**Finding the share of Ga replaced by Al at which GaAs (zinc blende) reaches a target linear thermal expansion coefficient at 300 K**

For GaAs (zinc blende), we look for the share of Ga replaced by Al that brings the linear thermal expansion coefficient at 300 K to 4.13 ×10⁻⁶/K, within 0.10 ×10⁻⁶/K. The runs are done with PBEsol in VASP. Runs can only be done at 0, 25, 50, 75 and 100 %. Nothing in between is available.

The first run, at 100 %, gives 3.91 ×10⁻⁶/K. Run 1 was at an end of the available range. The value was too low. The search continues on the one remaining side. Setting 50 % gives 4.93 ×10⁻⁶/K. Between 50 % and 100 % the value crosses the target, so 75 % is tried next, giving 4.40 ×10⁻⁶/K. Settings 75 % and 100 % are neighbours, and their results enclose 4.13 ×10⁻⁶/K. Both miss the tolerance. The best available choice is 100 %, giving 3.91 ×10⁻⁶/K, while a straight line between the two results crosses the target at about 89 %.